This search looks among 8 crystals of space group R3c for one whose formation energy equals -1.659 eV/atom, within 0.080 eV/atom. Candidates are calculated one after the other with PBE in VASP. The following table gives the mean nearest-neighbour distance of the candidates, as obtained in earlier calculations.

\begin{tabular}{lr}
\hline
candidate & mean nearest-neighbour distance (Å) \\
\hline
AlGaSe3 & 2.55 \\
YCrO3 & 2.03 \\
ScBiO3 & 2.12 \\
YAlSe3 & 2.61 \\
GaInS3 & 2.44 \\
Ag3AsS3 & 2.37 \\
HfCdO3 & 2.10 \\
CrFeO3 & 1.95 \\
\hline
\end{tabular}

Earlier results for crystals of space group R3c show that those with a larger mean nearest-neighbour distance mostly have a higher formation energy. The next candidate is chosen with this in mind.

The search begins with AlGaSe3, which gives -0.583 eV/atom. Since the value is too high, a candidate with a smaller mean nearest-neighbour distance is chosen next. This is Ag3AsS3, whose mean nearest-neighbour distance is 2.37 Å, and its result is -0.105 eV/atom. Contrary to the rule of thumb, Ag3AsS3 lies further from the target than the previous candidate. This shows that the mean nearest-neighbour distance is not the only factor, and the search goes on. Since the value is too high, a candidate with a smaller mean nearest-neighbour distance is chosen next. This is CrFeO3, whose mean nearest-neighbour distance is 1.95 Å, and its result is -1.633 eV/atom. This crystal is the one that was looked for, so the search ends here.